Searching among crystals of three elements for a crystal with a chosen band gap

Which of 14 crystals of three elements has a band gap of 1.77 eV, to within 0.10 eV? The band gap is calculated for one candidate after another with PBEsol in VASP.

From earlier calculations, volume per atom is already known for each candidate:

```json
[
  {"candidate": "AlGa3P4", "structure": "P1", "volume per atom (Å³)": 20.21},
  {"candidate": "K2AuH3", "structure": "Cm", "volume per atom (Å³)": 17.28},
  {"candidate": "GeSb4Te7", "structure": "P-3m1", "volume per atom (Å³)": 30.53},
  {"candidate": "ScAl3N4", "structure": "P-43m", "volume per atom (Å³)": 11.38},
  {"candidate": "BAsI6", "structure": "Cm", "volume per atom (Å³)": 51.30},
  {"candidate": "Mg2H2O3", "structure": "P-3m1", "volume per atom (Å³)": 8.37},
  {"candidate": "Be2BiSb2", "structure": "Immm", "volume per atom (Å³)": 20.92},
  {"candidate": "GaAlAs2", "structure": "R3m", "volume per atom (Å³)": 22.83},
  {"candidate": "GaIn3N4", "structure": "Pm", "volume per atom (Å³)": 14.39},
  {"candidate": "ScGa7N8", "structure": "Cm", "volume per atom (Å³)": 11.72},
  {"candidate": "GaAlN2", "structure": "P1", "volume per atom (Å³)": 10.90},
  {"candidate": "GaIn3P4", "structure": "P-43m", "volume per atom (Å³)": 24.00},
  {"candidate": "In5AgSe8", "structure": "P-42m", "volume per atom (Å³)": 27.85},
  {"candidate": "Sn4SeS3", "structure": "P2_1", "volume per atom (Å³)": 24.02}
]
```

For crystals of three elements, earlier results indicate that band gap mostly falls where volume per atom is larger. The search uses this to pick candidates.

A first calculation on In5AgSe8 yields 0.00 eV. Since the result is too low, ScGa7N8 is chosen next for its smaller volume per atom of 11.72 Å³, and it gives 2.14 eV. Joining the last two results by a straight line gives a volume per atom of about 14.51 Å³. GaIn3N4, with 14.39 Å³, is nearest among those left and yields 0.00 eV. After three runs, the search has not found the wanted crystal. The results so far, together with the rule that guided the search, place its volume per atom between 11.72 Å³ and 14.39 Å³, yet none of the untried candidates falls in that range. The closest result came from ScGa7N8, with 2.14 eV.